Change in volume per atom of AlN (wurtzite) as a function of pressure

Task: find the pressure at which AlN (wurtzite) has a change in volume per atom of -4.547 %, give or take 0.300 %. Each run uses AM05 in SIESTA. Runs are only possible at 5, 10, 15 and 20 GPa.

The first run is at 15 GPa. It gives -6.425 %.

That is too low. One run cannot show which way to go, so we try a second setting, at 20 GPa. It gives -8.186 %.

Fit a straight line to the last two points. It meets the target at about 9.7 GPa. So the next run is at 10 GPa, the nearest setting, and gives -4.492 %.

This meets the target of -4.547 %. We stop here.